**Finding the strain along [110] under uniaxial stress at which Cs3AlF6 (Fm-3m) reaches a target transverse strain**

The task is to tune the strain along [110] under uniaxial stress for Cs3AlF6 (Fm-3m) until its transverse strain is -0.41 %, give or take 0.04 %. Each run is a PBEsol calculation in the unnamed code. Only -1, -0.5, +0.5 and +1 % can be used as settings.

At -0.5 %, the first run gives 0.22 %.

The value so far is too high. Since a crystal that is stretched in one direction usually shrinks across it, the next setting is +1 %. It gives -0.42 %.

The result lies within the tolerance, so the search is over.